Calculations with PBEsol in VASP are used to find a strain along [100] under uniaxial stress for Sr2MoO4 (I4/mmm). At that setting, the density should equal 5.719 g/cm³ within 0.008 g/cm³. Only the settings -2.4, -1.2, 0, +1.2 and +2.4 % can be computed. Values between them are not available.

The search starts at 0 %, which gives 5.759 g/cm³.

So far the result is too high. It is known that stretching a crystal usually lowers its density. The search therefore moves to +2.4 %. The value there is 5.688 g/cm³.

The last two runs define a straight line. It meets the target at roughly +1.4 %. The closest setting available is +1.2 %, with a result of 5.723 g/cm³.

This lies within the tolerance of the target, so the search ends.